For ScBiTeO2 (I4mm), the biaxial strain in the (110) plane giving a minimum direct gap of 2.408 eV within 0.005 eV is located with G0W0@PBE calculations in VASP. Structural relaxation was carried out beforehand with PBEsol. Calculations are available only at -3, -2, -1 and 0 %.

A first run at 0 % gives 2.457 eV. The first run, at the limit of the available settings, gave too high a value. Only the settings on one side are left, and −2 % is tried next: 2.392 eV. Between −2 % and 0 % the result must pass the target, so we run at −1 % in between, obtaining 2.410 eV. This meets the target within tolerance, which ends the search. By interpolation, the value would be exactly 2.408 eV at about −1.11 %.